The pressure needed for a chosen mean nearest-neighbour distance in SrAl2Si2 (P-3m1)

For SrAl2Si2 (P-3m1), which pressure brings the mean nearest-neighbour distance to 2.633 Å, within 0.003 Å? We calculate it with r2SCAN, using VASP 6.6.1. Only 0, 1.5, 3 and 6 GPa are possible settings for a run here.

The first run, at 0 GPa, gives 2.657 Å. So far the result is too high. The physics helps here: pressure usually brings the atoms closer together. Following that, we run 3 GPa and obtain 2.623 Å. The linear estimate from the last two runs is about 2.1 GPa. The nearest setting we can use is 1.5 GPa: 2.639 Å. Between 1.5 GPa and 3 GPa, which are neighbours, the result passes through 2.633 Å. Still, neither run is within the tolerance. We report 1.5 GPa as the closest, at 2.639 Å. A straight line between the two points gives about 2.1 GPa for the target.